At which pressure does the density of Ge2C3 (R3m) reach 5.416 g/cm³, to within 0.020 g/cm³? Calculations with GFN1-xTB in tblite 0.8.0 answer this. The choice is restricted to 0, 2, 4, 6 and 8 GPa.

Starting at 8 GPa, the value comes out at 5.677 g/cm³.

The value so far is too high. Since pressure raises the density, the next setting is 4 GPa, on the side this points to. It gives 5.520 g/cm³.

A straight line through the two latest points meets the target at roughly 1.4 GPa. Next is 2 GPa, the nearest available, giving 5.418 g/cm³.

This lies close enough to the target of 5.416 g/cm³, and the search stops after three runs.